**HfN (rock salt): finding the right share of N replaced by C for a target longitudinal speed of sound**

Goal for HfN (rock salt): find the share of N replaced by C at which its longitudinal speed of sound reaches 5.44 km/s, within 0.03 km/s. We calculate this with PET-MAD-S 1.6 in UPET. The available settings are limited to 0, 25, 50, 75 and 100 %, and the answer must be sought among these.

We started at 25 % and got 5.81 km/s. Above target. A second run at 0 % should show the direction. It gives 5.43 km/s. That is within the tolerance, so the search stops here after two runs.